# Which of the crystals that contain zinc has the wanted minimum direct gap?

Among 9 crystals that contain zinc, one with a minimum direct gap of 0.584 eV, within 0.030 eV, is wanted. The calculations are done with PBEsol in VASP 6.6.1, candidate by candidate.

Earlier calculations give the mean nearest-neighbour distance for every candidate, as shown in the following table.

| candidate | structure | mean nearest-neighbour distance (Å) |
|---|---|---|
| Zn3TeSeS | Imm2 | 2.43 |
| ZnCd5SeS5 | P2 | 2.45 |
| Zn5HgTe6 | Cm | 2.64 |
| ZnCdHgTe3 | Imm2 | 2.73 |
| Zn3In2O6 | R3m | 2.00 |
| Zn3CdTe4 | P3m1 | 2.65 |
| ZnCd3Se4 | Pm | 2.54 |
| ZnSiO3 | R-3c | 1.70 |
| Zn2CdTe2Se | P3m1 | 2.57 |

In earlier results for crystals that contain zinc, the mean nearest-neighbour distance and the minimum direct gap mostly move in opposite directions, so a larger mean nearest-neighbour distance points to a smaller minimum direct gap. This guides the choice.

1. A first calculation for Zn2CdTe2Se gives 0.165 eV.
2. Too low. The next choice is Zn3TeSeS, with a smaller mean nearest-neighbour distance of 2.43 Å, and it yields 1.045 eV.
3. Drawing a straight line through the previous two points, the target should be near a mean nearest-neighbour distance of 2.50 Å. The nearest remaining candidate is ZnCd3Se4, at 2.54 Å, which gives 0.588 eV.

That is close enough to 0.584 eV, and the search among the crystals is complete.